RbCaInP2 (P-4m2): setting the maximum zone-centre phonon frequency without LO shift by biaxial strain in the (001) plane

The task is to find the biaxial strain in the (001) plane at which the maximum zone-centre phonon frequency without LO shift of RbCaInP2 (P-4m2) reaches 283 cm⁻¹, within 1 cm⁻¹. We answer this with MACE-MPA-0 calculations in MACE 0.3.16. The available settings are -2.4, -1.2, 0, +1.2 and +2.4 %. Nothing in between can be computed.

The first run, at 0 %, gives 271 cm⁻¹. The value is below the target, but from a single run we cannot tell the direction. A second run at +1.2 % gives 267 cm⁻¹. The linear estimate from the last two runs is about −3.6 %. At −2.4 %, the nearest available setting, we get 283 cm⁻¹. This value is close enough to the target, and we stop after three runs.